Calculations with PBEsol in VASP 6.6.1, made for one candidate at a time, are used to identify which of 8 crystals that contain magnesium has a minimum optical phonon frequency of 51.2 cm⁻¹, within 3.0 cm⁻¹. Earlier calculations give the volume per atom of each candidate, as listed below.

| candidate | structure | volume per atom (Å³) |
|---|---|---|
| Mg2AlCuSe4 | I-42m | 23.651 |
| Mg3PCl3 | Pm-3m | 19.944 |
| MgF2 | P4_2/mnm | 10.894 |
| MgPb2Se3 | P-3m1 | 25.723 |
| Mg3ZnO4 | Pmmm | 9.439 |
| Mg2ZnO3 | C2/m | 9.473 |
| Y3MgN | Pm-3m | 22.415 |
| Mg2AlCuS4 | I-42m | 20.206 |

Earlier results for crystals that contain magnesium show that those with a larger volume per atom mostly have a lower minimum optical phonon frequency, and this guides the choice.

Calculation begins with Mg2AlCuSe4, which gives 60.4 cm⁻¹. A larger volume per atom is needed after this high result, and MgPb2Se3, at 25.723 Å³, is calculated next, giving 50.9 cm⁻¹. Since its value falls within the tolerance, this crystal is the one sought.